We ask which of 13 crystals of the Cu3Au type has a minimum optical phonon frequency of 91.5 cm⁻¹, within 4.0 cm⁻¹, and calculate the minimum optical phonon frequency one candidate at a time with PBEsol in GPAW. For every candidate, we know the mean atomic mass in advance, as the table shows.

```
candidate  mean atomic mass (u)
GaIr3                     161.6
Ti3Au                      85.1
CrAu3                     160.7
TaCo3                      89.4
CaTl3                     163.3
Co3W                       90.2
AgW3                      164.8
Co3Pt                      93.0
Al3Ir                      68.3
InIr3                     172.9
Fe3Pd                      68.5
NbCo3                      67.4
AlIr3                     150.9
```

Among crystals of the Cu3Au type, a higher mean atomic mass mostly goes with a lower minimum optical phonon frequency, according to earlier results. The search uses this to pick the next candidate.

1. For Al3Ir, the first candidate, we obtain a minimum optical phonon frequency of 135.4 cm⁻¹.
2. The result exceeds the target. We therefore pick Co3W, whose mean atomic mass is higher at 90.2 u, and obtain 160.5 cm⁻¹.
3. Against expectation from the mean atomic mass, the value for Co3W lies further from the target. We carry on with the search. Since the value lies above the target, we choose a higher mean atomic mass and calculate CaTl3 (163.3 u), which gives 52.2 cm⁻¹.
4. The result falls short of the target. We therefore pick Co3Pt, whose mean atomic mass is lower at 93.0 u, and obtain 118.9 cm⁻¹.
5. Since the value lies above the target, we choose a higher mean atomic mass and calculate AlIr3 (150.9 u), which gives 100.1 cm⁻¹.
6. Too high. The next candidate, CrAu3, has a higher mean atomic mass (160.7 u) and yields 90.5 cm⁻¹.

That matches the target of 91.5 cm⁻¹, and the search stops after six runs.